Which of 10 crystals of space group C2/m has an effective electron mass of 0.27 mₑ, within 0.02 mₑ? To answer this, the effective electron mass was calculated one candidate at a time using PBEsol in SIESTA 5.4.2.

The table below gives the band gap for each candidate, taken from earlier calculations.

| candidate | band gap (eV) |
|---|---|
| Ca2LaTaO6 | 3.3 |
| ScAlBi2O6 | 1.4 |
| Hf2In2O7 | 2.6 |
| BaHfAg2O4 | 2.1 |
| Y2ScGaN4 | 0.5 |
| Sc2Ga2SiO8 | 3.1 |
| ScAl3N4 | 2.1 |
| Sc2AlGa2N5 | 1.2 |
| YScIn2N4 | 1.9 |
| Mg4ZnSe5 | 1.2 |

Among crystals of space group C2/m, previous results suggest that when the band gap is larger, the effective electron mass is mostly larger too, so this relation was used to select candidates. The search begins with Sc2AlGa2N5, for which the calculation gives 0.47 mₑ. This is too high, so the next candidate should have a smaller band gap: Y2ScGaN4, with a band gap of 0.5 eV, which gives 0.27 mₑ. As this falls within the allowed deviation from 0.27 mₑ, this crystal is the one that was sought, and the search stopped here.